### The mean nearest-neighbour distance of Ga3In3SbAs5 (Pm) and the share of As replaced by P that delivers it

Our target is a mean nearest-neighbour distance of 2.5728 Å for Ga3In3SbAs5 (Pm), within 0.0050 Å, and the setting to vary is the share of As replaced by P. Each run is a PET-OMat-S calculation in UPET. Only certain settings are open to the calculations here, namely 0, 20, 60, 80 and 100 %.

Starting at 20 %, we obtain 2.5431 Å. So far the value is too low, and with a single run there is no telling which direction helps. At 80 %, the second run gives 2.4888 Å. The step took us in the wrong direction. Going the other way, to 0 %, yields 2.5722 Å. The search is over: the run at 0 % gives 2.5722 Å, which meets the target of 2.5728 Å. It took three runs.